# Target density of SnSe (rock salt): determination of the required biaxial strain in the (001) plane

Sought is the biaxial strain in the (001) plane at which SnSe (rock salt) has a density of 6.04 g/cm³, within 0.02 g/cm³. Calculations with PBE in GPAW are used. Runs are restricted to -2, -1, 0, +1 and +2 %, and no other settings can be used.

A first run is made at 0 %, giving 5.93 g/cm³. It is known that stretching a crystal usually lowers its density. With the current value too low, -1 % was therefore chosen next, and 6.04 g/cm³ was obtained. Since the target is reached within the tolerance, the search is complete.